At which share of Br replaced by Cl does the band gap of CsPbBr3 (cubic perovskite) reach 1.40 eV, within 0.01 eV? Calculations with LDA in VASP 6.6.1 answer this. Before the calculations, each structure was relaxed with PBEsol. Sampling is restricted to 0, 33.3, 50, 83.3 and 100 %, with nothing in between.

A first calculation at 33.3 % returns 1.38 eV. That is too low, and one run does not show which way to go, so a second run follows at 83.3 %. It gives 1.57 eV. Between 33.3 % and 83.3 % the target is crossed. A run at 50 %, in between, gives 1.40 eV. The target of 1.40 eV is met within the tolerance, and the search is complete after three runs.